Among 8 crystals of space group Cm, one with a Debye temperature of 540 K, within 4 K, is sought. Calculations use Tersoff in LAMMPS 22 Jul 2025, one candidate per run.

Volume per atom for each candidate, from earlier calculations:

| candidate | volume per atom (Å³) |
|---|---|
| SiGe11 | 22.4 |
| Si9Ge5 | 20.9 |
| Si5Ge7 | 21.5 |
| Si11Ge | 20.2 |
| Si7Ge5 | 21.1 |
| Si13Ge | 20.2 |
| Si7Ge3 | 20.8 |
| Si9Ge | 20.3 |

Guide for crystals of space group Cm: a larger volume per atom mostly means a lower Debye temperature, according to earlier results.

Starting with Si9Ge5, the calculated Debye temperature is 476 K. The result is below the target, so the next candidate has a smaller volume per atom: Si11Ge, at 20.2 Å³. It gives 545 K. Joining the last two results by a straight line gives a volume per atom of roughly 20.3 Å³ for the target. The closest candidate left is Si9Ge, with 20.3 Å³. It gives 540 K. Result accepted: Si9Ge, with 540 K. This meets the target of 540 K after three runs.